### Screening crystals that contain iridium for a chosen maximum atomic spin moment

We are looking among 11 crystals that contain iridium for one with a maximum atomic spin moment of 4.36 μB, give or take 0.20 μB. Each candidate is calculated separately with PBE+U in VASP. Earlier calculations give the volume per atom of each candidate. The table below lists them.

```
candidate     structure  volume per atom (Å³)
Eu2AlIr4Si4        Cmcm                 18.81
Ba2VIrO6          Fm-3m                 12.87
Eu2Ga9Ir3          Cmcm                 17.78
Li5Fe2Ir2O10         C2                 10.01
Sr3FeIr2O9         Cmcm                 12.93
Ca3NiIrO6          R-3c                 12.35
EuIrP             P2_13                 21.19
Gd2Ir3Si5          Ibam                 16.94
Eu2Al9Ir3          Cmcm                 17.56
Eu4TlIr           F-43m                 32.92
GdIr2B2            Fddd                 14.93
```

In earlier results for crystals that contain iridium, the maximum atomic spin moment was mostly larger where the volume per atom was larger. This tells us which candidate to try next. The first candidate is Eu2AlIr4Si4, and its maximum atomic spin moment comes out as 6.72 μB. Too high. We move to a smaller volume per atom and take Sr3FeIr2O9, with 12.93 Å³, which gives 4.24 μB. So this crystal is the one we were looking for.